Target: a volume per atom of 20.82 Å³, within 0.02 Å³, for Si14GeSn (P-42m). Setting varied: strain along [100] under uniaxial stress. Method: PBEsol in VASP 6.6.1. The accessible settings are limited to -4.5, -3, -1.5 and 0 %.

At 0 %, the first run yields 20.96 Å³.

The value so far is too high. Since stretching a crystal usually gives it more volume, the next run uses −3 %, which gives 20.70 Å³.

Drawing a straight line through the last two points puts the target near −1.6 %. At −1.5 %, the nearest available setting, the value is 20.83 Å³.

This is within the tolerance, so the search ends.